The task: find the share of Ge replaced by Sn at which SiGe (Pmma) has a lattice parameter c of 5.649 Å, give or take 0.020 Å. Calculations with PBE, run in the unnamed plane-wave code, will answer it. In this tutorial, the only settings we can run are 0, 25, 50, 75 and 100 %.

Starting at 0 %, the result is 5.604 Å.

The first run already used a setting at the end of the range, and its value came out too low. That leaves only the settings on one side of it, so the next run uses 25 %. It gives 5.714 Å.

Since 0 % and 25 % are neighbouring settings and their results lie on opposite sides of 5.649 Å, there is nothing in between to try, and neither result is within the tolerance. The best we can report is 0 %, with 5.604 Å. Linear interpolation between the two gives about 10 % as the point where the target would be reached.